Take 10 crystals that contain silicon. We're looking for a minimum direct gap of 1.3 eV, to within 0.2 eV. We compute one candidate at a time, with HSE06 in VASP. The geometries here were relaxed with r2SCAN first. These calculations used them as they were.

We don't have to calculate the mean atomic mass. It's already known for every candidate:

```
candidate	mean atomic mass (u)
AlSiP (P3m1)	29
Si3GeO8 (C2/m)	24
Si9Sn (I-4)	37
HfSiC2 (Pmc2_1)	58
Cu4SiGeS6 (P1)	46
Si3SnO8 (Immm)	28
TiSi3O8 (Immm)	22
Cu2HgSiSe4 (I-42m)	84
SiGeSn2 (P2_1/m)	85
SiC (zinc blende)	20
```

Earlier results on crystals that contain silicon tell us something. Mean atomic masses and minimum direct gaps mostly move in opposite directions there. A higher mean atomic mass points to a smaller minimum direct gap. That guides the search.

We start with Cu2HgSiSe4. Its minimum direct gap comes out at 0.9 eV. That's below the target. We go for a lower mean atomic mass: HfSiC2, with 58 u. Result: 1.2 eV. Good. This is the crystal we wanted.